Here the strain along [0001] under uniaxial stress is varied until the transverse strain of Sb (R-3m) comes to -0.502 %, allowing 0.050 % either way. Each run is an SCAN calculation in VASP. Runs can be set up at -2.4, -1.2, +1.2 and +2.4 %, but not at any setting other than these.

I started at -1.2 %, which gives 0.290 %. Here it helps to recall that a crystal that is stretched in one direction usually shrinks across it. The value is currently too high, so the next run uses +1.2 % and gives -0.244 %. From a straight line through the two most recent results, the target should be at about +2.4 %. The run at +2.4 %, as close as possible to that, gives -0.499 %. That counts as a match for the target, and the search is finished after three runs.